One by one, 9 crystals of space group Pmn2_1 that contain oxygen can be calculated with r2SCAN in VASP 6.6.1. The question is which of them has a band gap of 4.96 eV, within 0.20 eV. The atomic positions and cell shapes were taken from PBE relaxations done beforehand.

For each candidate, the table below gives its mean atomic mass, which is known beforehand.

```
candidate,mean atomic mass (u)
Li3SbO4,25.82
HfMoO5,50.63
Li3PO4,14.47
VMnO4,28.31
HfWO4,71.05
Li3AsO4,19.97
MgZnO2,30.42
Li3BiO4,36.72
Ca2SeSO6,28.72
```

A pattern from earlier results for crystals of space group Pmn2_1 that contain oxygen helps here: those whose mean atomic mass is higher mostly have a band gap that is smaller.

1. The first candidate is VMnO4, with a band gap of 0.00 eV.
2. The value falls short, which calls for a lower mean atomic mass. Next comes Li3AsO4, with 19.97 u, and it yields 4.83 eV.

This crystal meets the target, and the search stops here.